### Finding a crystal with a wanted minimum direct gap among crystals that contain phosphorus

Among 10 crystals that contain phosphorus, we want one with a minimum direct gap of 0.265 eV, accepting a deviation of up to 0.050 eV. The candidates are run one by one with LDA+SOC in GPAW 26.7.0. The crystal structures were relaxed beforehand with PBE, a different method from the one used for these values.

To guide the choice, the table gives the mean atomic mass of every candidate, which we already have.

```
candidate     structure  mean atomic mass (u)
Al2GaP3              Cm                 36.10
Al3GaAs2P2           Pm                 45.31
InP         zinc blende                 72.90
Ga3As2P            P3m1                 65.00
AlGa3P4              Cm                 45.01
AlGa2AsP2          Imm2                 50.55
Al4Sb3P           P-43m                 63.02
Al4AsP3           P-4m2                 34.47
Al2GaP3          Cmc2_1                 36.10
B4Sb3P            P-43m                 54.94
```

Within crystals that contain phosphorus, earlier results link a higher mean atomic mass to a smaller minimum direct gap in most cases. This relation shapes the choice of candidates.

1. We started with AlGa3P4, which gives 1.242 eV.
2. The target lies lower, so we went to a crystal with a higher mean atomic mass: InP, at 72.90 u, which gives 0.176 eV.
3. The result is below the target, which points to a crystal with a lower mean atomic mass. Next is Ga3As2P (65.00 u), giving 0.267 eV.

This crystal meets the target within the tolerance, so no further candidates were needed after three runs.